Selection of a crystal with a chosen Debye temperature from crystals of four elements

This search runs through 13 crystals of four elements to find a Debye temperature of 402.97 K, allowing 20.00 K. Calculations with r2SCAN+D3(BJ) in the unnamed plane-wave code are done for one crystal at a time. For each candidate, the volume per atom is already available from previous calculations.

```
candidate	structure	volume per atom (Å³)
ScGaAu2O4	P-3m1	12.75
Sc3Zn2GaO8	R-3m	11.38
K2MgZnF6	Fm-3m	12.77
Al3Ga2InN6	P31m	11.41
Sc3Ga2InN6	R3	13.33
ScGaAu2Se4	P-3m1	24.33
ScGaAu2S4	P-3m1	20.98
Ba2TiSiO6	Fm-3m	11.62
YScInN3	P3m1	12.72
In6Sb2As3P	P31m	29.65
TiCd2SiO6	Fm-3m	10.05
YScGaN3	P3m1	11.63
ScZn2Ga3O8	R-3m	10.61
```

In earlier results for crystals of four elements, the volume per atom and the Debye temperature mostly move in opposite directions: a larger volume per atom comes with a lower Debye temperature. The search uses this.

The first candidate is TiCd2SiO6. Its Debye temperature comes out as 641.39 K. This is too high, so a crystal with a larger volume per atom is next: ScGaAu2S4, with 20.98 Å³. It gives 228.12 K. Since the value is too low, the search moves to a smaller volume per atom. Sc3Ga2InN6, with 13.33 Å³, gives 485.21 K. No crystal was found. The volume per atom sought lies between 13.33 Å³ and 20.98 Å³, according to the results obtained and the rule that directed the search. There is no untried candidate within these bounds. Of the crystals computed in three runs, Sc3Ga2InN6 came closest, with 485.21 K.